Search over biaxial strain in the (010) plane for Cd5SeS4 (Cm). Target volume per atom: 25.7 Å³ ± 0.1 Å³. Method Stillinger-Weber, program LAMMPS. Runs are possible only at 0, +1, +2 and +3 %.

Starting at 0 %: 25.4 Å³.

Current result: too low. Because stretching a crystal usually gives it more volume, +1 % is the setting to try next. The run gives 25.8 Å³.

Close enough to the target of 25.7 Å³. Search finished.

For exactly 25.7 Å³, interpolation gives about +0.75 %.